# Finding the biaxial strain in the (0001) plane that gives AlGaSbAs (P3m1) a target mean nearest-neighbour distance

Target: a mean nearest-neighbour distance of 2.5248 Å ± 0.0020 Å for AlGaSbAs (P3m1). The setting varied is biaxial strain in the (0001) plane, and each run is a PBE+D3(BJ) calculation in VASP. The available settings are limited to -2, -1, 0, +1 and +2 %.

Starting at 0 %, the value obtained is 2.5138 Å. The current value is too low, and stretching a crystal usually moves its atoms apart. The search therefore continued with +2 %, which produced 2.5355 Å.

The last two runs, joined by a straight line, point to about +1.0 %. Taking the nearest available setting, +1 %, gives 2.5246 Å. That lies close enough to 2.5248 Å, and the search stops after three runs.